InP (zinc blende): maximum zone-centre vibration frequency as controlled by share of P replaced by Sb

Using PBEsol in VASP, the share of P replaced by Sb was adjusted from run to run to bring the maximum zone-centre vibration frequency of InP (zinc blende) to 176.27 cm⁻¹, within 7.00 cm⁻¹. The available settings are limited to 0, 25, 50, 75 and 100 %.

The search begins at 50 %, which yields 283.77 cm⁻¹. Being too high, the first result leaves the direction open. A second run at 0 % returns 317.01 cm⁻¹. The last step went the wrong way, so the next run is at 75 %, on the other side. It gives 273.99 cm⁻¹.

The direction was correct but the step too short. A run at 100 % returns 172.24 cm⁻¹. That lies close enough to 176.27 cm⁻¹, and the search stops after four runs. By interpolation, the value of exactly 176.27 cm⁻¹ corresponds to roughly 99.0 %.